At which biaxial strain in the (001) plane does the mean nearest-neighbour distance of Nb2W2Mo (I4/mmm) reach 2.83 Å, within 0.01 Å? Calculations with PBE in CP2K are used to find out. Runs can be performed at 0, +1.5, +3 and +4.5 % and at no other settings.

The first run, at +1.5 %, gives 2.79 Å.

The value so far is too low. Since stretching a crystal usually moves its atoms apart, the next setting is +4.5 %. It gives 2.83 Å. With the target at 2.83 Å, the result falls within the tolerance. The search therefore stops.